Using PBEsol in VASP, we search for the biaxial strain in the (0001) plane at which the volume per atom of ScNbC2 (R-3m) equals 11.312 Å³ within 0.020 Å³. The available runs cover -1, -0.5, 0, +0.5 and +1 %, and no other settings.

We start at 0 % and get 11.484 Å³.

So far the value is too high. Since stretching a crystal usually gives it more volume, the next run uses -0.5 %, which gives 11.405 Å³.

Fitting a straight line through the last two runs gives about -1.09 % for the target. The next run is therefore at -1 %, the nearest available setting, and gives 11.325 Å³.

That is close enough to the target of 11.312 Å³, and we stop after three runs.